Target minimum direct gap of YGaN2 (P-4m2): scan over biaxial strain in the (001) plane

The task was to find the biaxial strain in the (001) plane at which the minimum direct gap of YGaN2 (P-4m2) reached 1.75 eV, within 0.01 eV. This was answered with calculations using PBE in VASP. The available settings were -3, -2, -1 and 0 %, and no runs were made at other values.

We started at 0 %, which gave 1.66 eV.
The first result, obtained at the end of the available range, was too low. Only one direction was left to search, and -2 % was tried next. It gave 1.73 eV.
Drawing a straight line through the last two results gave about -2.6 % for the target. The run at -3 %, the nearest possible setting, gave 1.75 eV.
That result was close enough to 1.75 eV, so the search stopped after three runs.